### The biaxial strain in the (0001) plane at which InCuAg2 (P3m1) has the wanted in-plane stress

Goal: find the biaxial strain in the (0001) plane at which InCuAg2 (P3m1) has an in-plane stress of 0.9 GPa (±0.1 GPa). All runs used PET-MAD-S 1.6 in UPET 0.3.1. Runs are only available at -1.5, -0.75, +0.75 and +1.5 %.

At -0.75 % the result is -0.9 GPa. So far the result is too low. Because more stretching needs more tensile stress, the setting moves to +0.75 %, which gives 0.7 GPa. Right direction, but not far enough, so next is +1.5 %: 1.3 GPa. The target of 0.9 GPa lies between the results for +0.75 % and +1.5 %, which are adjacent settings, yet neither is within the tolerance. +0.75 % comes closest at 0.7 GPa. Linear interpolation puts the crossing near +1.00 %.